Tuning the lattice parameter c of TaMo5 (Cmmm) by share of Mo replaced by Pb

For TaMo5 (Cmmm), the share of Mo replaced by Pb is varied until the lattice parameter c comes within 0.008 Å of 3.342 Å, with each setting calculated in Quantum ESPRESSO at the PBE level. Calculations can be performed only at 0, 5, 10 and 20 %.

The first run is made at 0 % and gives 3.182 Å.

The first run was made at the extreme setting of the range, and the value obtained there was too low. Only settings on one side remain, so 10 % is run next. It gives 3.220 Å.

The value moved toward the target without reaching it. The setting is therefore advanced further, to 20 %, where 3.342 Å is obtained.

The target is thereby met within the tolerance, so no further runs are made.